**How the strain along [110] under uniaxial stress controls the transverse strain of TiN (rock salt)**

The task is to find the strain along [110] under uniaxial stress that brings the transverse strain of TiN (rock salt) to 0.249 %, within 0.020 %. Each run is a calculation with PBEsol in Quantum ESPRESSO. Only the settings -1, -0.5, +0.5 and +1 % can be computed. Values between them are not available.

At +0.5 %, the starting point, the value is -0.122 %.

The current value is too low. We recall that a crystal that is stretched in one direction usually shrinks across it. This points to -1 % as the next setting, and the calculation gives 0.248 %. The result is close enough to 0.249 %. The search is complete after two runs.